The aim is to find the pressure at which Y2TeSe2 (I-4m2) has a band gap of 0.33 eV, within 0.01 eV. Each run is a PBE calculation in CP2K 2026.2. Runs are possible at 0, 2, 4 and 6 GPa only.

Starting at 0 GPa gives 0.41 eV. Too high at the extreme setting, so the next run moves inward. At 2 GPa the result is 0.33 eV. This matches the target within tolerance. Two runs in total.